# The biaxial strain in the (001) plane at which AlB2N3 (Cm) reaches a target mean nearest-neighbour distance

The mean nearest-neighbour distance of AlB2N3 (Cm) is to be brought to 1.539 Å, within 0.001 Å, by adjusting the biaxial strain in the (001) plane. Each setting is calculated with r2SCAN+rVV10 using VASP. Calculations are available only at the following settings: -1, 0, +1 and +2 %.

A first calculation at 0 % gives 1.535 Å. It is known that stretching a crystal usually moves its atoms apart. With the current value too low, the next run therefore uses +2 % and returns 1.539 Å. That is close enough to 1.539 Å, and no further runs are made. In total two runs were needed.